The pressure at which the density of CsPbCl3 (cubic perovskite) reaches 4.31 g/cm³, within 0.20 g/cm³, is determined from PBE calculations performed with the unnamed plane-wave code. Runs could be performed at 0, 3, 7, 15, 30, 50, 75 and 100 GPa only.

The first run, at 0 GPa, gives 3.93 g/cm³. Because pressure raises the density and the current value was too low, 3 GPa was chosen for the next run, giving 4.37 g/cm³. This result is within the tolerance, so the search was concluded. An interpolated setting of about 2.59 GPa is obtained for a value of exactly 4.31 g/cm³.